## Screening crystals that contain yttrium for a specified maximum zone-centre phonon frequency without LO shift

The aim is to find, among 10 crystals that contain yttrium, one with a maximum zone-centre phonon frequency without LO shift of 317.9 cm⁻¹, within 20.0 cm⁻¹. Candidates are calculated one by one with PET-OMat-S in UPET. Candidates and their bulk modulus, from prior calculations:

| candidate | structure | bulk modulus (GPa) |
|---|---|---|
| Y3VO6 | P-62m | 106.8 |
| RbYMo2O6 | P4/mmm | 155.2 |
| YSc7N8 | P2/m | 186.8 |
| CsYSn2O6 | P4/mmm | 137.3 |
| YFe2ReSi2 | Cmmm | 149.6 |
| YTiFe4 | F-43m | 94.2 |
| YSc2InN4 | P1 | 167.9 |
| YZn | CsCl type | 55.2 |
| YSc4N5 | R-3m | 183.9 |
| Y2Sc6CN | Fm-3m | 71.2 |

Among crystals that contain yttrium, a higher bulk modulus mostly goes with a higher maximum zone-centre phonon frequency without LO shift, according to earlier results. The search uses this.

The search starts with CsYSn2O6, which gives 740.8 cm⁻¹. Since the value is above the target, a candidate with a lower bulk modulus follows: YZn, at 55.2 GPa. Result: 137.1 cm⁻¹. Joining the last two results by a straight line, the target corresponds to a bulk modulus near 79.8 GPa. Next is Y2Sc6CN, at 71.2 GPa, giving 290.7 cm⁻¹. Too low. The next choice is YTiFe4, whose bulk modulus is higher at 94.2 GPa. It yields 318.8 cm⁻¹. The target value 317.9 cm⁻¹ is met by this crystal, and the search stops.